I looked for the biaxial strain in the (11-20) plane at which InSn (NiAs type) has an in-plane stress of -0.14 GPa, within 0.02 GPa. The runs used MACE-MPA-0 in MACE. We can only run it at -1, -0.5, +0.5 and +1 %.

At +0.5 %, the result was 0.07 GPa. The value so far is too high. We know that more stretching needs more tensile stress. So I tried -0.5 % next. It gives -0.09 GPa. Drawing a straight line through the last two points gives about -0.81 %. The closest I could run was -1 %, which gave -0.21 GPa. -1 % and -0.5 % are neighbours among the settings. The target of -0.14 GPa lies between their results, but neither is within the tolerance. The closest is -0.5 %, with -0.09 GPa. A straight line between the two reaches the target at about -0.71 %.